Which of 10 crystals of space group Fd-3m has an effective electron mass of 0.396 mₑ, within 0.030 mₑ? Candidates were calculated one after another with r2SCAN in the unnamed plane-wave code. Below, the candidates are listed together with their band gap, taken from earlier calculations.

```
candidate	band gap (eV)
La2Hf2O7	4.757
Y2Ti2O7	3.284
La2Zr2O7	4.560
Sn2Sb2O7	2.392
Lu2Zr2O7	2.822
In2Sn2O7	1.084
Si3N4	4.030
Y2Zr2O7	3.403
La2Ti2O7	3.272
AgNbO3	1.328
```

The choice of the next candidate was based on earlier results for crystals of space group Fd-3m, in which a larger band gap mostly accompanies a larger effective electron mass.

For La2Ti2O7, the first candidate, the calculated effective electron mass is 0.944 mₑ. Being too high, the value calls for a smaller band gap. For Sn2Sb2O7, with 2.392 eV, the result is 0.399 mₑ. With this result within the tolerance, the crystal meets the target of 0.396 mₑ, and no further candidates were examined.